# Searching among crystals of four elements for a given minimum direct gap

We look for a minimum direct gap of 5.2 eV, within 0.2 eV, among 10 crystals of four elements. The candidates are calculated one after the other with r2SCAN+rVV10, run in VASP. The atomic positions and cell shapes had already been relaxed with r2SCAN. The present calculations start from those structures.

We start from what is known. The following table lists the mean atomic mass of each candidate.

| candidate | structure | mean atomic mass (u) |
|---|---|---|
| Zn3Cd3Te5Se | P3m1 | 104.20 |
| Mg2Zn2CdTe5 | I-4m2 | 92.98 |
| Sr3HfTi2O9 | P4/mmm | 45.41 |
| Na2CaSiO4 | I-42m | 22.27 |
| K2AgSbS4 | Fddd | 54.51 |
| ScAl2GaO6 | P-3m1 | 26.46 |
| CsLuBr2Cl2 | R3m | 89.76 |
| Al4SeC2S | I-4 | 30.37 |
| ZnCd2HgTe4 | P3m1 | 125.15 |
| AlGa3Sb2As2 | Pmm2 | 78.69 |

Earlier results for crystals of four elements show that those with a higher mean atomic mass mostly have a smaller minimum direct gap. We use this to guide the choice.

1. The first candidate is CsLuBr2Cl2, which gives 4.9 eV.
2. The result falls short of the target. So we look for a lower mean atomic mass and take AlGa3Sb2As2, with 78.69 u. Its result is 0.6 eV.
3. The result for AlGa3Sb2As2 moved away from the target, against the rule of thumb. So the mean atomic mass is not all that matters. The search goes on. We are below the target, so the next crystal should have a lower mean atomic mass. Na2CaSiO4 fits, with 22.27 u, and gives 5.2 eV.

We are now within the tolerance, so this is the crystal the search was meant to find.